**The lattice parameter a of crystals of space group P4/nbm: selecting a candidate with a desired value**

Among 11 crystals of space group P4/nbm, a crystal is sought with a lattice parameter a of 6.05 Å, within a tolerance of 0.10 Å. The lattice parameter a of each candidate is calculated in turn with PBEsol, using GPAW. The table below gives the mean atomic mass of every candidate, which is known in advance.

| candidate | mean atomic mass (u) |
|---|---|
| GaInSe2 | 85.6 |
| ZnGa4 | 68.9 |
| PtGe4 | 97.1 |
| HfSiO4 | 45.1 |
| ZrGeO4 | 38.0 |
| SrAlGaSe4 | 71.5 |
| HfTiO4 | 48.4 |
| BaRu2PbO6 | 64.3 |
| LaAl2BiO6 | 49.8 |
| PtPb4 | 204.8 |
| Ga4In | 78.7 |

Earlier results for crystals of space group P4/nbm show that those with a higher mean atomic mass mostly have a larger lattice parameter a, and this guides the choice of candidates.

For ZnGa4, the first candidate, the calculation yields 5.55 Å. Being too low, this value points to a crystal with a higher mean atomic mass. PtGe4, with 97.1 u, is calculated next and gives 6.02 Å. This identifies the crystal sought, and the search concludes after two runs.